We ask what strain along [010] under uniaxial stress brings the transverse strain of ZrHf2TaSe8 (P2/m) to −0.18 %, allowing a deviation of 0.02 %. The answer is sought through calculations with PBE+D3(BJ) in GPAW 26.7.0. It should be kept in mind that the available settings are restricted to -1, -0.5, +0.5 and +1 %, and no calculation can be performed between or beyond them.

A first calculation at +0.5 % yields −0.08 %.

It is known that a crystal that is stretched in one direction usually shrinks across it. With the current value too high, this fixes the side on which the search must continue, and the run with +1 % returned −0.17 %. With this value inside the tolerance, the search comes to an end.